Here we have 10 crystals that contain arsenic, and we want the one whose formation energy is -0.58 eV/atom, within 0.04 eV/atom. We'll compute formation energy candidate by candidate with SevenNet-0 in SevenNet 0.13.0. Let's start from what we have: the volume per atom of every candidate, known from earlier calculations.

```
candidate             volume per atom (Å³)
Ca2Eu2As2O (Cmm2)                     24.5
Al3In3SbAs3P2 (P31m)                  26.3
CoNiAs2 (P-3m1)                       14.1
Ga2In4As5P (C2)                       27.0
AlGa2SbAs2 (Cm)                       25.6
AlGa2As3 (Imm2)                       23.7
GaInAsP (P3m1)                        24.9
BiAsO4 (P2_1/c)                       14.0
BaPd2As2 (I4/mmm)                     21.8
In4Bi3As (P-43m)                      37.6
```

Earlier results for crystals that contain arsenic show that those with a larger volume per atom mostly have a higher formation energy. We can use that to guide the choice.

We start with BiAsO4, and its formation energy comes out at -1.34 eV/atom.

This is too low. A crystal with a larger volume per atom is next. This is AlGa2As3, with a volume per atom of 23.7 Å³. It gives -0.40 eV/atom.

From a straight line through the last two results, the target sits at about 21.8 Å³ in volume per atom. Nearest of the remaining candidates is BaPd2As2 (21.8 Å³), which gives -0.79 eV/atom.

Think of it as a window on volume per atom, from 21.8 Å³ up to 23.7 Å³. The results so far, together with the rule behind the search, say the crystal for -0.58 eV/atom belongs in there. No candidate we still have untried is inside the window. AlGa2As3 is the closest, with -0.40 eV/atom.